Choice of strain along [001] under uniaxial stress for a target volume per atom in KLiTe (P4/nmm)

At what strain along [001] under uniaxial stress does KLiTe (P4/nmm) have a volume per atom of 29.310 Å³, to within 0.020 Å³? I find out with calculations in GPAW, using PBEsol. I can only run calculations at the following settings: -1, 0, +1 and +2 %.

A first calculation at 0 % yields 29.055 Å³. With the value too low at this point, I use the fact that stretching a crystal usually gives it more volume. Accordingly I run +1 % next, which gives 29.179 Å³. On a straight line through the last two runs the target lies at about +2.1 %, so I go to +2 %, the nearest setting on offer. It gives 29.308 Å³. This meets the target of 29.310 Å³ within the tolerance, so no further run is needed.